**Target minimum direct gap in sheets that contain tin**

The aim is to find which of 16 sheets that contain tin has a minimum direct gap of 1.480 eV, within 0.050 eV. The minimum direct gap is calculated for one candidate at a time with rVV10 in the unnamed plane-wave code. The following values of the mean nearest-neighbour distance come from earlier calculations on the candidates.

| candidate | form | mean nearest-neighbour distance (Å) |
|---|---|---|
| PtSn2Se3S3 | 2 layers | 2.57 |
| Pt2Sn2Se5S3 | single layer | 2.54 |
| SnS | 2 layers | 2.65 |
| Ge3SnSe2S2 | single layer | 2.53 |
| SnBiSbTe4 | parallel, Te over a deeper Te | 3.14 |
| Sn3Se3S | 2 layers | 2.71 |
| SnPb3O4 | 2 layers | 2.29 |
| SnSe | 3 layers | 2.79 |
| GeSnBi4Te8 | 2 layers | 3.10 |
| PtSnSe4 | 2 layers | 2.60 |
| Sn2AsPCl2 | single layer | 2.44 |
| SnBiSbS4 | 2 layers | 2.82 |
| Ge3SnI8 | 2 layers | 3.08 |
| CdSnSeS | single layer | 2.64 |
| MgGeSn2O4 | 2 layers | 2.06 |
| SnSb2Te4 | 2 layers | 3.11 |

The candidates are sheets that contain tin. For such sheets that contain tin, earlier results link a larger mean nearest-neighbour distance with a smaller minimum direct gap in most cases. The choice relies on this link.

The first calculation, for Sn2AsPCl2, yields a minimum direct gap of 1.294 eV. The value falls short of the target, so the search moves to a smaller mean nearest-neighbour distance. SnPb3O4, at 2.29 Å, gives 1.521 eV. This crystal is the one that was looked for, and the search ends here.